For PbO (Pmn2_1), the question was which biaxial strain in the (010) plane would bring the in-plane stress to 1.092 GPa, within 0.100 GPa. Runs with rev-vdW-DF2 in VASP 6.6.1 were made to settle it. Calculations were limited to the settings -1.6, -0.8, +0.8 and +1.6 %.

The first run, at +0.8 %, gave 0.556 GPa.

Given a value that was too low, and given that more stretching needs more tensile stress, the search moved to +1.6 %. The calculation returned 1.096 GPa.

The result was close enough to 1.092 GPa, within the tolerance, and the search stopped here.

Interpolating between the runs, exactly 1.092 GPa would have been reached at about +1.594 %.